## Adjusting pressure to reach a chosen lattice parameter a in SiO2 (P3_221)

For SiO2 (P3_221), I searched for the pressure that brings the lattice parameter a to 4.7143 Å ± 0.0200 Å. All runs used r2SCAN in the unnamed code. Calculations can be carried out at 0, 4, 8 and 12 GPa and at no other setting.

The first run, at 0 GPa, gave 4.9207 Å. At this point the result is too high. I know that pressure usually shortens the lattice parameters, so the next setting to try is 4 GPa. It gave 4.7698 Å.

The last step went the right way but not far enough, so I ran 8 GPa next. It gave 4.6600 Å. This search stops without a setting that meets the tolerance. The target of 4.7143 Å falls between the results of the adjacent settings 4 GPa and 8 GPa, and neither is close enough. The best available is 8 GPa, which gave 4.6600 Å. A linear estimate between them places the target at about 6.0 GPa.